Finding a suitable density among crystals that contain tantalum

One by one, 12 crystals that contain tantalum are calculated with r2SCAN in the unnamed plane-wave code, with the goal of finding a density of 7.364 g/cm³ within 0.200 g/cm³.

Each candidate's mean atomic mass, known beforehand, appears in the table below.

| candidate | structure | mean atomic mass (u) |
|---|---|---|
| Ta2NbMo3 | P4/mmm | 123.78 |
| Ta2GaC | R3m | 110.91 |
| TaNb3Cr8 | P3m1 | 72.97 |
| HfTiTaN3 | P-3m1 | 74.89 |
| TaVCN | Pmm2 | 64.48 |
| TaWAs2 | Pmm2 | 128.66 |
| TaNb3N4 | R-3m | 64.46 |
| Hf2TaC3 | I4/mmm | 95.66 |
| TaGaGe2 | P6_3mc | 98.98 |
| Ba2ZrTaO6 | Fm-3m | 64.28 |
| TaZn2N3 | C2/m | 58.96 |
| TaAlO4 | P2/c | 45.32 |

The choice of candidates is guided by earlier results for crystals that contain tantalum, in which a higher mean atomic mass usually came with a higher density.

The first candidate is Ta2NbMo3, and its density comes out as 12.357 g/cm³.

Since the value is too high, we move to a crystal with a lower mean atomic mass, namely TaZn2N3 at 58.96 u. Its result is 9.367 g/cm³.

This is too high, so a crystal with a lower mean atomic mass is chosen next: TaAlO4, with a mean atomic mass of 45.32 u. It gives 7.497 g/cm³.

This crystal is therefore the one being looked for, and the search stops.